This part looks for the thickness of a film with (11-20) faces that gives CdS (NiAs type) a surface energy of 0.344 J/m², within 0.010 J/m². All runs use PBE in Quantum ESPRESSO. The settings we can compute are limited to 3.8, 7.6, 11.5 and 15.3 Å.

At 11.5 Å, the first run gives 0.256 J/m². We are below the target but do not yet know which way to go, so we also run at 3.8 Å. That gives 0.113 J/m². That moved away from the target. The next run is at 15.3 Å, on the other side, and gives 0.341 J/m². With that, the result is within the tolerance and the search is done.